This section determines the share of N replaced by C at which the maximum gap near the Fermi level of BN (P-6m2) reaches 2.83 eV, within 0.03 eV, using r2SCAN calculations in VASP 6.6.1. Before these calculations, the structures had been relaxed using rev-vdW-DF2. Runs can be carried out at 0, 4.17, 7.14 and 12.5 %, and at no other setting.

The search begins at 0 %, where the result is 4.90 eV. The value from the first run, made at the end of the available range, is too high. The search accordingly moves to the settings that remain on one side, beginning with 4.17 %, which gives 2.91 eV. The last step moved in the right direction but not far enough, so the next run is made at 7.14 %. It gives 2.84 eV. The target of 2.83 eV is thereby met within the tolerance, and the search ends after three runs.

In the order in which they were performed, the runs are as follows.

```
share replaced (%)  max. gap near the Fermi level (eV)
0                                                 4.90
4.17                                              2.91
7.14                                              2.84
```